**A target minimum direct gap among crystals with the rock-salt structure**

To find which of 12 crystals with the rock-salt structure has a minimum direct gap of 4.368 eV within 0.300 eV, we run HSE06@PBE calculations in GPAW 26.7.0, one candidate at a time. The crystal structures had been relaxed beforehand with r2SCAN.

Below we list the mean atomic mass, which is already available for all candidates.

```
candidate,mean atomic mass (u)
GeTe,100
PbSe,143
BaTe,132
RbCl,60
CsH,67
SrS,60
CsF,76
KI,83
LiH,4
AlN,20
TlCl,120
NaI,75
```

Earlier work on crystals with the rock-salt structure suggests a helpful rule for them: where the mean atomic mass is higher, the minimum direct gap is mostly smaller. This guides the choice. The search opens with RbCl, and its minimum direct gap is 6.236 eV. With the result above the target, we try GeTe, whose mean atomic mass of 100 u is higher. Its result is 0.504 eV. A linear estimate from the last two results points to a mean atomic mass near 73 u. The nearest remaining candidate is NaI, at 75 u, which yields 4.571 eV. It therefore matches the target of 4.368 eV, and the search is complete.